# Finding the pressure that gives Ba2PbO4 (I4/mmm) a chosen mean nearest-neighbour distance

The question is at which pressure the mean nearest-neighbour distance of Ba2PbO4 (I4/mmm) reaches 2.19 Å. A tolerance of 0.01 Å is allowed. Calculations with PBE in VASP answer it. The search is limited to the settings 0, 5, 10, 15 and 20 GPa.

The search begins at 0 GPa. This gives 2.31 Å. The value so far is too high. We know that pressure usually brings the atoms closer together. The next setting is therefore 5 GPa. It gives 2.27 Å. A linear estimate puts the target at about 15.0 GPa. The closest setting we can use is 15 GPa. This yields 2.21 Å. From the last two runs, a straight line gives about 18.3 GPa. We take 20 GPa, the nearest setting. It returns 2.19 Å. This is close enough. The search is complete after four runs.